We look for the strain along [100] under uniaxial stress that brings the mean nearest-neighbour distance of Sr4InAuN2 (Amm2) to 2.6284 Å, within 0.0005 Å, calculating each setting with PBEsol in VASP. The settings available for the runs are 0, +1.2, +2.4 and +3.6 %, and no others.

Run one is at +1.2 %. It gives 2.6310 Å. The value so far is too high. Since stretching a crystal usually moves its atoms apart, we move to 0 %, which gives 2.6283 Å. That result is close enough to the target of 2.6284 Å, and we stop after two runs. The runs, interpolated, would give exactly 2.6284 Å at about +0.04 %.